This exercise finds the strain along [001] under uniaxial stress giving La2LuScO6 (Pm) a uniaxial stress of 1.0 GPa, within 0.1 GPa. All runs are CHGNet 0.3.0 calculations in the chgnet package. The choice of settings is limited to -1, -0.5, +0.5 and +1 %.

Starting at -0.5 % gives -0.4 GPa.

So far the result is too low. We know that more stretching needs more tensile stress. This points to +1 % as the next setting, which gives 1.0 GPa. This meets the target of 1.0 GPa within the tolerance, and the search stops.